The aim of this search is to identify, among 11 point defects in crystals that contain nitrogen, one whose maximum gap near the Fermi level equals 4.03 eV to within 0.09 eV. Each candidate was calculated individually with VASP at the r2SCAN level.

Earlier calculations provide the distance to the site's neighbours for every candidate. These values are collected in the following table.

```
candidate,crystal structure,defect,mean distance to neighbours (Å)
Hf2N2O,C2/m,16.7% C,2.15
InAlN2,Pmn2_1,6.25% O,2.08
YSc4GaN6,P2/m,"C-doped, cell of 24 atoms",2.29
Al3Ga2InN6,Pm,"Se-doped, cell of 24 atoms",2.37
Ga3AlN4,P-43m,"Mg-doped, cell of 32 atoms",2.04
MgCN2,P6_3/mmc,5.56% B,1.32
YInN2,P-3m1,5.56% O,2.44
ScN,zinc blende,"Al-doped, cell of 32 atoms",1.95
Si3Ge3N8,P31c,"Sb-doped, cell of 28 atoms",2.03
YSc4N5,I4/m,5% O,2.35
YScAlInN4,Cm,"C-doped, cell of 32 atoms",2.34
```

The choice of the next candidate draws on earlier results for point defects in crystals that contain nitrogen, in which a larger distance to the site's neighbours was mostly accompanied by a smaller maximum gap near the Fermi level. The first candidate is YSc4N5 with 5% O, for which the maximum gap near the Fermi level comes out at 0.52 eV. The value lies below the target. The next candidate, MgCN2 with 5.56% B, has a smaller distance to the site's neighbours of 1.32 Å and yields 4.02 eV. This is the crystal sought, identified after two runs.